For GaAlP2 (P3m1), which share of Ga replaced by In gives a lattice parameter c of 6.49 Å within 0.01 Å? Calculations with GFN1-xTB in tblite decide. Only the settings 0, 33.3, 66.7 and 100 % are available for calculation.

Starting at 66.7 %: 6.61 Å.
Above the target, with no direction known from a single run. Run 2, at 100 %: 6.70 Å.
Estimate (straight line, last two runs): 22 %. Available setting closest to it: 33.3 %, with 6.54 Å.
By a straight line through the last two points, the target lies at about 12 %. Next run at 0 %, the nearest possible setting, gives 6.49 Å.
That meets the target of 6.49 Å within the tolerance, so no further run is needed.